Calculations with PET-OMat-S+D3(BJ) in UPET 0.3.1 were used to find the biaxial strain in the (001) plane at which SiGeO4 (Cmmm) has a mean nearest-neighbour distance of 1.8265 Å, within 0.0006 Å. Calculations are available only at 0, +1, +2 and +3 %.

We started at 0 % and obtained 1.8134 Å. So far the result is too low. It is known that stretching a crystal usually moves its atoms apart. The search therefore moves to +1 %. There the value is 1.8198 Å. A linear estimate from the last two runs places the target near +2.0 %. We used the nearest available setting, +2 %, and obtained 1.8263 Å. This lies within the tolerance of the target value. No further runs are needed.